## Tuning the volume per atom of CuAg (P4/mmm) by strain along [001] under uniaxial stress

The aim is to find the strain along [001] under uniaxial stress at which the volume per atom of CuAg (P4/mmm) reaches 13.968 Å³, within 0.008 Å³. This is determined from MS2 calculations in VASP. Results can be obtained for -3, -1.5, 0, +1.5 and +3 %, and for no setting in between or beyond.

The initial run is at 0 %. It gives 14.032 Å³.

The next run uses -1.5 % and gives 13.971 Å³. It was chosen because the value so far is too high and stretching a crystal usually gives it more volume.

The result lies close enough to the target of 13.968 Å³, so no further run is needed.